For a set of 10 crystals of space group P3, the task is to find one with a band gap of 2.41 eV, within 0.20 eV. Candidates are calculated one by one with r2SCAN in VASP. The table below lists the volume per atom of every candidate, taken from earlier calculations.

\begin{tabular}{lr}
\hline
candidate & volume per atom (Å³) \\
\hline
Hf3Ta3C2N & 14.624 \\
Cd6Te4SeS & 32.379 \\
Ta3Nb2VN6 & 11.093 \\
ZrSi2GeO8 & 18.688 \\
Sc3Al3Ga2In3BN12 & 12.310 \\
Ta3Mo3C2N & 13.003 \\
Si2GePbO8 & 18.157 \\
ZrTiSi2O8 & 19.370 \\
WSi2GeO8 & 17.901 \\
Ta2WN3 & 11.260 \\
\hline
\end{tabular}

The next candidate was chosen using a trend from earlier results for crystals of space group P3: a larger volume per atom mostly goes with a larger band gap. We start with Ta2WN3, which gives a band gap of 0.00 eV. This is too low, so a crystal with a larger volume per atom is next: ZrSi2GeO8, whose volume per atom is 18.688 Å³. It gives 5.27 eV. A straight line through the last two results puts the target at a volume per atom of about 14.657 Å³. Of the remaining candidates, Hf3Ta3C2N comes nearest (14.624 Å³), and it gives 0.00 eV. A linear estimate from the last two results points to a volume per atom of about 16.482 Å³. The closest remaining candidate is WSi2GeO8, with 17.901 Å³, which gives 0.00 eV. The value lies below the target. The next candidate, Si2GePbO8, has a larger volume per atom of 18.157 Å³ and gives 2.44 eV. The result matches the target of 2.41 eV within the tolerance, so this crystal is the one sought.